# Setting the pressure so that Au3Sn (P-6m2) has the required lattice parameter a

Find the pressure that brings the lattice parameter a of Au3Sn (P-6m2) to 2.995 Å within 0.004 Å. Calculations use LDA in GPAW. We may carry out runs at 0, 2.5, 5, 7.5 and 10 GPa and at no intermediate or additional settings.

At 7.5 GPa the result is 2.953 Å. At present the value is too low. It is known that pressure usually shortens the lattice parameters, so the search moves to 5 GPa. This gives 2.969 Å.

A linear estimate from the last two runs puts the target near 0.9 GPa. We take the closest setting, 0 GPa, and obtain 3.007 Å. A straight line through the two latest results meets the target near 1.6 GPa, so the next run is at 2.5 GPa: 2.986 Å. Between the neighbouring settings 0 GPa and 2.5 GPa the result passes 2.995 Å, but neither comes within the tolerance. The best available is 2.5 GPa, giving 2.986 Å. Drawing a straight line between the two results, the target would be reached at about 1.4 GPa.